Target: a formation energy of -0.47 eV/atom, within 0.10 eV/atom. Candidates: 10 crystals of space group Amm2. Each is calculated in turn with MACE-MPA-0 in MACE.

The mean nearest-neighbour distance of each candidate is known from earlier calculations. The table lists them.

\begin{tabular}{lr}
\hline
candidate & mean nearest-neighbour distance (Å) \\
\hline
TiAlBi2O6 & 1.9492 \\
MgGeO2 & 2.0864 \\
Hf3Ti3Al2Au & 2.7679 \\
Cu5PS4Cl2 & 2.2248 \\
Zn7CuO8 & 1.9944 \\
MnAl2Re3 & 2.5667 \\
Fe2CoMo3B3 & 2.2190 \\
KLaHf2O6 & 2.1933 \\
Co3Pd2PtSi3 & 2.3410 \\
CaMgTi4O8 & 2.0589 \\
\hline
\end{tabular}

Among crystals of space group Amm2, those with a larger mean nearest-neighbour distance mostly have a higher formation energy. The search uses this. MgGeO2 is calculated first. It gives -1.86 eV/atom. That is too low. So the next candidate has a larger mean nearest-neighbour distance: Co3Pd2PtSi3, with 2.3410 Å. It gives -0.51 eV/atom. This is the crystal searched for. The search ends.